# Searching crystals of three elements for a target minimum direct gap

Below, 12 crystals of three elements are examined one at a time until one has a minimum direct gap within 0.2 eV of 2.9 eV. Each minimum direct gap is calculated with r2SCAN in the unnamed code.

Earlier calculations give the mean nearest-neighbour distance for every candidate, as shown in the following table.

| candidate | mean nearest-neighbour distance (Å) |
|---|---|
| KClO3 (P2_1/m) | 1.7523 |
| CdTiO3 (R-3) | 1.9488 |
| CaLa2Se4 (I-42d) | 3.0026 |
| Na2SO4 (Fddd) | 1.7239 |
| SiCO4 (P-6m2) | 1.4196 |
| Sc2GaN3 (P-3m1) | 2.1919 |
| ZnBeTe2 (Pmc2_1) | 2.5010 |
| AgSbO3 (Fd-3m) | 2.0906 |
| Sn3PbO8 (Cmmm) | 2.0706 |
| YTa3O9 (Pnma) | 1.9903 |
| Al5B3N8 (Pm) | 1.6882 |
| Li2HCl (R-3m) | 2.3185 |

Among crystals of three elements, a larger mean nearest-neighbour distance has mostly gone with a smaller minimum direct gap in earlier results. We use this to pick the next candidate.

Starting with KClO3, we obtain 6.0 eV.

The value is too high, which points to a larger mean nearest-neighbour distance. The next choice, ZnBeTe2 at 2.5010 Å, yields 2.3 eV.

From a linear estimate based on the last two results, the target should lie at a mean nearest-neighbour distance of roughly 2.3796 Å. We take Li2HCl, whose mean nearest-neighbour distance of 2.3185 Å is nearest, and get 4.7 eV.

The search ends here without a match. Judging by the results so far and the rule that guided the search, the crystal we are looking for should have a mean nearest-neighbour distance between 2.3185 Å and 2.5010 Å, but none of the candidates not yet computed falls in that range. The closest result came from ZnBeTe2, at 2.3 eV.